Using PBE+D4 in VASP, the band gap is calculated candidate by candidate until one of the 9 crystals that contain sulfur comes within 0.08 eV of 0.98 eV. For each candidate, the volume per atom is already known from earlier calculations:

```
candidate     structure  volume per atom (Å³)
MgS           rock salt                 17.23
ZrS2          CdI2 type                 22.32
GeS                Pnma                 20.02
MoS2                R3m                 17.37
Na2S       antifluorite                 23.07
CaS           rock salt                 22.70
SnS                Pnma                 23.78
BeS         zinc blende                 14.06
PbS                  P1                 26.20
```

Among crystals that contain sulfur, a larger volume per atom has mostly gone with a smaller band gap in earlier results, and the search uses this as a guide.

For ZrS2, the first candidate, the result is 0.83 eV. The result falls short of the target. Moving to a smaller volume per atom, the next candidate is GeS (20.02 Å³), which gives 0.97 eV. Here the search is complete. This is the crystal that matches 0.98 eV.